## Search over pressure for a target lattice parameter b of Sc2Ge2Te3S2 (Cm)

It is to be determined at which pressure the lattice parameter b of Sc2Ge2Te3S2 (Cm) is 5.55 Å, with a tolerance of 0.01 Å. PET-OMAD-S calculations in UPET are used for this. Runs are possible at 0, 1.5, 3 and 6 GPa and at no other settings.

A first run was made at 0 GPa, giving 5.64 Å. The value obtained so far is too high. Since pressure usually shortens the lattice parameters, the next run is made with 1.5 GPa, which gives 5.59 Å. According to a straight line through the last two points, the target lies at about 2.7 GPa. A run at the nearest setting, 3 GPa, yielded 5.55 Å. The result lies within the tolerance of the target, and no further runs are made. In total, three runs were required.